## A screen of crystals of two elements for a chosen maximum zone-centre phonon frequency without LO shift

Among 10 crystals of two elements, we looked for one with a maximum zone-centre phonon frequency without LO shift of 1370 cm⁻¹, within 50 cm⁻¹. The maximum zone-centre phonon frequency without LO shift was calculated with r2SCAN+rVV10 in the unnamed code, candidate by candidate. Earlier work had computed the mean nearest-neighbour distance for all candidates. The values follow.

| candidate | mean nearest-neighbour distance (Å) |
|---|---|
| BN (P-6m2) | 1.44 |
| VS2 (P6_3/mmc) | 2.36 |
| SnO (Pmn2_1) | 2.12 |
| ZrS2 (CdI2 type) | 2.57 |
| CaH2 (fluorite) | 2.34 |
| GdAg (CsCl type) | 3.14 |
| Se2C (rutile) | 1.69 |
| CaF2 (fluorite) | 2.35 |
| InTe (P6_3/mmc) | 2.81 |
| CoI2 (CdI2 type) | 2.79 |

We relied on a trend seen in crystals of two elements. Where the mean nearest-neighbour distance was larger, the maximum zone-centre phonon frequency without LO shift was mostly lower. The next candidate was picked on that basis.

1. We started with ZrS2. It gave 328 cm⁻¹.
2. Below the target. A crystal with a smaller mean nearest-neighbour distance was needed. We took BN (1.44 Å), which gave 1375 cm⁻¹.

This was the one. It met the target of 1370 cm⁻¹, and the search ended after two runs.